The formation energy of crystals that contain tungsten: selecting a candidate with a desired value

The search covers 12 crystals that contain tungsten, of which one with a formation energy of -0.4478 eV/atom, to within 0.0700 eV/atom, is required. Each candidate is calculated individually with PBEsol in VASP.

For each candidate, the volume per atom has been determined in earlier calculations. These values are collected below.

| candidate | volume per atom (Å³) |
|---|---|
| NbWMo2 (C2/m) | 15.886 |
| TaNb2W5C6 (Pm) | 11.439 |
| VW3Si4 (Pmm2) | 14.289 |
| CrWO6 (P4/nmm) | 13.872 |
| Ga3In3WO12 (R3) | 11.351 |
| TaW3Si8 (Immm) | 13.619 |
| TaNb2W3C5 (Cm) | 11.454 |
| ReW2 (Fmmm) | 15.357 |
| Ta2W3N5 (Cm) | 10.313 |
| WSiGe (I4mm) | 14.142 |
| WSO6 (P42_12) | 13.563 |
| TaV2WC4 (C2/m) | 9.732 |

The choice is guided by a trend in earlier results for crystals that contain tungsten: those with a larger volume per atom mostly show a higher formation energy. WSO6 is calculated first and gives -1.2347 eV/atom. To raise the result, the search moves to a larger volume per atom, selecting NbWMo2 (15.886 Å³). The value obtained is -0.0731 eV/atom. A straight line through the preceding two results meets the target at a volume per atom of approximately 15.137 Å³. The candidate closest to this is ReW2, with 15.357 Å³, and it yields 0.0927 eV/atom. The outcome for ReW2 runs against the guiding tendency and takes the value further from the target. The volume per atom is therefore an imperfect guide, and the search goes on. Since the value exceeds the target, the next candidate should have a smaller volume per atom. The choice falls on TaW3Si8 (13.619 Å³), which gives -0.4600 eV/atom. This crystal is therefore the one sought, and the search ends.